The lattice parameter c of Ba2SiO4 (Pnma) as a function of pressure: locating the target

This part of the work searches over pressure for Ba2SiO4 (Pnma) until its lattice parameter c matches 9.9919 Å to within 0.0200 Å, using rigid-ion Morse calculations in LAMMPS. For now, the set of settings we can run is limited to 0, 2, 4 and 8 GPa.

First up is the run at 0 GPa, which gives 10.3294 Å. So far the result is too high. Since pressure usually shortens the lattice parameters, we moved to 4 GPa next, and that gave 10.1420 Å. The linear estimate from the two most recent runs is about 7.2 GPa, so we went to the nearest available setting, 8 GPa. That gives 9.9940 Å. With that inside the tolerance, we can stop. The search used three runs altogether.